Using GPAW with PBE, we determined which strain along [010] under uniaxial stress brings the density of states near the Fermi level of Ta2Nb2TeC2S (Pmm2) to 0.287 states/eV per atom, allowing a deviation of 0.005 states/eV per atom. Runs are available at 0, +1, +2 and +3 % and at no other settings.

At +1 %, the calculated value is 0.347 states/eV per atom.

The value exceeds the target. To establish the direction of change, we ran a second calculation at +2 %, which yields 0.314 states/eV per atom.

A straight line through the last two runs reaches the target at about +2.8 %. The nearest available setting is +3 %, which gives 0.284 states/eV per atom.

This meets the target within the tolerance, and the search is therefore complete.